**Finding the biaxial strain in the (0001) plane that gives Si3N4 (P31c) a target minimum direct gap**

I wanted to find the biaxial strain in the (0001) plane at which Si3N4 (P31c) has a minimum direct gap of 4.79 eV, give or take 0.03 eV, and used PBEsol in VASP to get there. My runs are limited to -3, -2, -1 and 0 %, with nothing in between.

First I tried 0 %. That gives 4.58 eV. A run at one limit of the range gave a value that is too low. The search can only move inward from there. Next comes -2 %, with a result of 4.95 eV. The straight line through the last two results hits the target around -1.1 %. The closest setting is -1 %, and that gives 4.77 eV. That meets the target within the tolerance, after three runs.

If it helps, all the runs mentioned above are collected below, oldest first.

| strain (%) | minimum direct gap (eV) |
|---|---|
| 0 | 4.58 |
| -2 | 4.95 |
| -1 | 4.77 |